Runs with PBE+D3(BJ) in VASP 6.6.1 search for the pressure that brings the minimum direct gap of ZnSnO2 (P4mm) to 1.674 eV, within 0.010 eV. Runs are possible only at 0, 0.5, 1, 1.5 and 2 GPa.

At 0 GPa, the first result is 1.795 eV. Already at an end of the range, the first run gave a value that is too high. That leaves settings on one side only. Next is 0.5 GPa, which gives 1.717 eV. Drawing a straight line through the last two results puts the target at about 0.78 GPa. The run at 1 GPa, the nearest setting, gives 1.651 eV. With 0.5 GPa and 1 GPa adjacent and the target of 1.674 eV between their results, the search can go no further. Each misses the tolerance. The closer one is 1 GPa, giving 1.651 eV. A line through both results meets the target at about 0.83 GPa.